The aim is to find the biaxial strain in the (0001) plane at which Al3AsPN (P3m1) has a mean nearest-neighbour distance of 2.143 Å, within 0.001 Å. The runs were made with PBEsol in Quantum ESPRESSO. Runs are possible at -2.4, -1.6, -0.8 and 0 %, and not at any setting in between.

The first run, at 0 %, gives 2.149 Å. It is known that stretching a crystal usually moves its atoms apart. As the value obtained so far is too high, the search moves to −1.6 %, and the result there is 2.136 Å. Following a straight line through the last two runs, the target lies near −0.74 %. The next run uses −0.8 %, the nearest setting, and gives 2.143 Å. This is close enough to the target to fall within the tolerance, and the search finishes with three runs.